Which pressure gives N (Pa-3) the wanted minimum direct gap

This search sought the pressure giving N (Pa-3) a minimum direct gap of 8.832 eV, within 0.070 eV. All runs used HSE06+D3 with VASP. Runs were possible only at 0, 2, 4 and 8 GPa.

The search started at 0 GPa, which gave 9.608 eV. The search opened at an extreme setting. The value there exceeded the target, so the next run moved inward to 2 GPa, which yielded 9.195 eV. The last two results, joined by a straight line, pointed to about 3.8 GPa. The nearest setting was 4 GPa, which gave 8.957 eV. The value approached the target without reaching it, so 8 GPa was tried next. It returned 8.620 eV. No available setting satisfied the tolerance. The two neighbouring runs, 4 GPa and 8 GPa, enclosed 8.832 eV between them. The nearer result belonged to 4 GPa (8.957 eV), and linear interpolation indicated about 5.5 GPa.